**Finding the biaxial strain in the (110) plane that gives La4Rh3 (I-43d) a chosen volume per atom**

For La4Rh3 (I-43d), a volume per atom of 26.256 Å³ is targeted, with a tolerance of 0.020 Å³. The biaxial strain in the (110) plane is varied, and each setting is calculated with r2SCAN in VASP. The available runs cover the settings 0, +0.5, +1 and +1.5 %. No other setting can be run.

A first calculation is made at 0 %. It yields 25.916 Å³. The last result was too low. The correction follows from the fact that stretching a crystal usually gives it more volume. The next run was made at +1 %. This gave 26.136 Å³. Drawing a straight line through the last two points places the target near +1.55 %. At +1.5 %, the nearest setting, the result is 26.247 Å³. The target was 26.256 Å³, and this result lies within the tolerance. The search therefore ends.